The question here is which biaxial strain in the (0001) plane gives ZrTiPb2O6 (R3m) a volume per atom of 13.55 Å³, to within 0.02 Å³. Calculations with MACE-MPA-0+D3(BJ), run in MACE, are used to answer it. The possible settings for a run are limited to -1, -0.5, 0, +0.5 and +1 %, so the answer has to be found among these values.

We begin at 0 %, which yields 13.72 Å³.

The present result is too high, and stretching a crystal usually gives it more volume. This points to -1 % as the next setting. There the value comes out at 13.54 Å³. The deviation from the target is now within the tolerance. The search therefore ends after two runs.